We want to find the strain along [001] under uniaxial stress at which Hf4CN3 (Pmmm) has a transverse strain of 0.38 %, give or take 0.07 %. To find it, we run SevenNet-l3i5 calculations in SevenNet. The available settings are limited to -2.4, -1.2, +1.2 and +2.4 %.

At +1.2 %, the first calculation yields -0.34 %.
Our current value is too low, and a crystal that is stretched in one direction usually shrinks across it. The search therefore moves to -2.4 %, which gives 0.69 %.
A linear estimate from the last two runs points to about -1.3 %. The nearest setting we can use is -1.2 %, and it gives 0.34 %.
This is close enough to the target, and no further runs are needed.

To close this part, the table below shows each of the runs in turn, in the order they were made.

| strain (%) | transverse strain (%) |
|---|---|
| 1.2 | -0.34 |
| -2.4 | 0.69 |
| -1.2 | 0.34 |